The aim here is to find the biaxial strain in the (001) plane at which the density of TiC (rock salt) reaches 4.96 g/cm³, within 0.01 g/cm³. This is done with calculations using PBEsol in GPAW. Only a fixed set of settings is available for the runs, namely -0.75, 0, +0.75 and +1.5 %.

The value at 0 %, the first setting tried, is 5.01 g/cm³.

The current result is too high. From physics it is known that stretching a crystal usually lowers its density. Following this, the next run used +0.75 % and gave 4.95 g/cm³.

This meets the target of 4.96 g/cm³ within the tolerance, and the search ends.

Interpolation between the runs gives about +0.625 % as the setting for exactly 4.96 g/cm³.